### On the strain along [100] under uniaxial stress required for a given volume per atom of NiSbTe4 (P2/m)

At what strain along [100] under uniaxial stress does the volume per atom of NiSbTe4 (P2/m) reach 26.030 Å³, to within 0.010 Å³? This question is addressed here by calculations with LDA in CP2K 2026.2. The set of settings at which calculations were possible is limited to -1.6, -0.8, 0, +0.8 and +1.6 %.

At 0 %, the initial run yields 25.977 Å³. At this stage the result is too low. It is known that stretching a crystal usually gives it more volume, and the search therefore moves to +1.6 %. This setting gives 26.083 Å³.

Drawing a straight line through the two most recent results suggests about +0.80 %. The run is therefore made at +0.8 %, the nearest available setting, and yields 26.034 Å³. Since this agrees with the target of 26.030 Å³ to within the tolerance, the search concludes after three runs.